To find out which biaxial strain in the (001) plane brought the Young's modulus of TiMoN2 (Imm2) to 621.04 GPa (within 4.00 GPa), I did a series of calculations in Quantum ESPRESSO with PBEsol. I was limited to runs at -2.4, -1.6, -0.8 and 0 %, so no intermediate settings were tried.

The starting point was 0 %, and the run there gave 611.39 GPa.
The result from the first run, made at an end setting, was too low. Because no setting existed past that end, the search could only continue in one direction, and -0.8 % gave 632.47 GPa.
The search ended without a match. 621.04 GPa lay between the results for the neighbouring settings -0.8 % and 0 %, yet both missed it by more than the tolerance. I reported 0 %, which gave 611.39 GPa, as the closest. Linear interpolation between the two put the target at roughly -0.37 %.